# GaSe (P6_3/mmc) and number of layers: a step-by-step search for a wanted ionisation energy

In this example we want to find the number of layers at which the ionisation energy of GaSe (P6_3/mmc) comes to 5.336 eV, within 0.030 eV. We answer this with calculations using PBE+D4 in VASP 6.6.1. For these calculations we started from crystal structures that had been relaxed with PBE+D3(BJ). Only 1, 2, 3 and 4 layers are available as settings for the runs, and any answer must be chosen from among them.

The first run is made at 1 layer and gives a value of 5.836 eV.

Since the first run sat at the edge of the available settings and its value was too high, all remaining candidates lie on one side. Of these, 3 layers comes next, and it gives 5.323 eV.

The result lies within the tolerance, which means the search is finished. Reaching 5.336 eV took two runs.